# Picking a crystal by its change in volume per atom from point defects in crystals that contain zirconium

We look for a change in volume per atom of -0.53 %, within 0.10 %, among 11 point defects in crystals that contain zirconium, calculating one candidate at a time with r2SCAN+D3(BJ) in VASP 6.6.1.

Here is the distance to the site's neighbours of each candidate, as found in earlier calculations.

```json
[
  {"candidate": "ZrHfTeS3", "crystal structure": "P3m1", "defect": "Ta-doped, cell of 24 atoms", "mean distance to neighbours (Å)": 2.50},
  {"candidate": "ZrTiS4", "crystal structure": "P-3m1", "defect": "Nb-doped, cell of 24 atoms", "mean distance to neighbours (Å)": 2.47},
  {"candidate": "ZrHfTi2Se8", "crystal structure": "P3m1", "defect": "12.5% P", "mean distance to neighbours (Å)": 2.47},
  {"candidate": "Zr2HfSe6", "crystal structure": "P-31m", "defect": "Ti-doped, cell of 27 atoms", "mean distance to neighbours (Å)": 2.59},
  {"candidate": "ZrHfS4", "crystal structure": "C2/m", "defect": "25% Bi", "mean distance to neighbours (Å)": 2.68},
  {"candidate": "ZrTiSe4", "crystal structure": "P2/m", "defect": "Bi-doped, cell of 24 atoms", "mean distance to neighbours (Å)": 2.94},
  {"candidate": "ZrHf2Se4S2", "crystal structure": "Cm", "defect": "Br-doped, cell of 27 atoms", "mean distance to neighbours (Å)": 2.81},
  {"candidate": "ZrMoS4", "crystal structure": "R3m", "defect": "Ta-doped, cell of 24 atoms", "mean distance to neighbours (Å)": 2.45},
  {"candidate": "ZrHfTa2Se8", "crystal structure": "P2/m", "defect": "6.25% As", "mean distance to neighbours (Å)": 2.60},
  {"candidate": "Zr2Sn2SeS7", "crystal structure": "P3m1", "defect": "Ga-doped, cell of 36 atoms", "mean distance to neighbours (Å)": 2.48},
  {"candidate": "ZrTiSe2S2", "crystal structure": "P3m1", "defect": "As-doped, cell of 24 atoms", "mean distance to neighbours (Å)": 2.54}
]
```

Earlier results show a rule for point defects in crystals that contain zirconium: if the distance to the site's neighbours is larger, the change in volume per atom is mostly larger too. The choice follows this rule. Candidate one is Nb-doped ZrTiS4, and its change in volume per atom is -2.56 %. Since the value is too low, the next candidate has a larger distance to the site's neighbours: ZrHfS4 with 25% Bi with 2.68 Å, giving 2.12 %. A linear estimate from the last two results points to a distance to the site's neighbours near 2.56 Å. The closest remaining candidate is As-doped ZrTiSe2S2, at 2.54 Å, which gives -0.57 %. As-doped ZrTiSe2S2 meets the target with -0.57 %, after three runs.